Here is the question. Which of these 9 crystals that contain cadmium has a band gap of 0.65 eV, within 0.04 eV? We calculate the band gap one candidate at a time, with optB88-vdW in VASP 6.6.1. The geometries were fixed in advance. They had been relaxed with PBE.

For each candidate, the mean atomic mass is already known. Here it is:

```
candidate	mean atomic mass (u)
TiCdSO2 (P4/mmm)	45
ZnCd2S3 (I-4m2)	64
Rb2HfCdSe4 (P-6m2)	97
MnCrCd2Pt2 (Cm)	120
Zn2CdSe2S (Cm)	72
CdAg2 (Immm)	109
ZnCdTe2 (P3m1)	108
CdPb3TeSe3 (Cm)	137
Be2CdHgS4 (P3m1)	57
```

Earlier results for crystals that contain cadmium show a trend. Those with a higher mean atomic mass mostly have a smaller band gap. We use this to guide the choice.

We calculate CdPb3TeSe3 first and get 0.00 eV.

The value is below the target. Next comes a crystal with a lower mean atomic mass: Rb2HfCdSe4, at 97 u. Its result is 0.00 eV.

That is too low. So we want a crystal whose mean atomic mass is lower. We take Be2CdHgS4, with a mean atomic mass of 57 u. It gives 1.11 eV.

Use the last two results for a linear estimate. It gives a mean atomic mass near 74 u. The best match left is Zn2CdSe2S, at 72 u, which gives 0.85 eV.

Here is where the search ends. The results so far, together with the rule we searched by, put the wanted crystal at a mean atomic mass between 72 u and 97 u. None of the untried candidates falls in that window. The closest we got was Zn2CdSe2S, at 0.85 eV. That took four runs in total.